This search looks among 12 crystals that contain selenium for one whose mean nearest-neighbour distance equals 2.6577 Å, within 0.0100 Å. Candidates are calculated one after the other with PBEsol+D3(BJ) in SIESTA. The search is guided by the mean atomic mass, which is known for each candidate and listed here.

```json
[
  {"candidate": "Mg2ZnCdSe4", "structure": "P3m1", "mean atomic mass (u)": 67.8},
  {"candidate": "Zn2SeS", "structure": "R3m", "mean atomic mass (u)": 60.4},
  {"candidate": "ZnSe", "structure": "zinc blende", "mean atomic mass (u)": 72.2},
  {"candidate": "Na2MgSeS", "structure": "I2_12_12_1", "mean atomic mass (u)": 36.3},
  {"candidate": "Zn2SeS", "structure": "Ima2", "mean atomic mass (u)": 60.4},
  {"candidate": "Al2SeS", "structure": "R3m", "mean atomic mass (u)": 41.2},
  {"candidate": "CdHgSeS", "structure": "P3m1", "mean atomic mass (u)": 106.0},
  {"candidate": "Ga2SeS", "structure": "P-6m2", "mean atomic mass (u)": 62.6},
  {"candidate": "HgSe", "structure": "zinc blende", "mean atomic mass (u)": 139.8},
  {"candidate": "Cd4TeSeS2", "structure": "Cm", "mean atomic mass (u)": 90.0},
  {"candidate": "Cd3HgSe2S2", "structure": "Pmm2", "mean atomic mass (u)": 95.0},
  {"candidate": "Cd2TeSe", "structure": "Pmn2_1", "mean atomic mass (u)": 107.8}
]
```

For crystals that contain selenium, earlier results indicate that the mean nearest-neighbour distance is mostly larger where the mean atomic mass is higher. The search uses this to decide which candidate to try.

Starting with Zn2SeS (Ima2), the calculated mean nearest-neighbour distance is 2.3503 Å. The result is below the target. The search therefore moves to a crystal with a higher mean atomic mass, Cd2TeSe (107.8 u), which gives 2.6646 Å. The search is complete after two runs, because this crystal matches the target within the tolerance.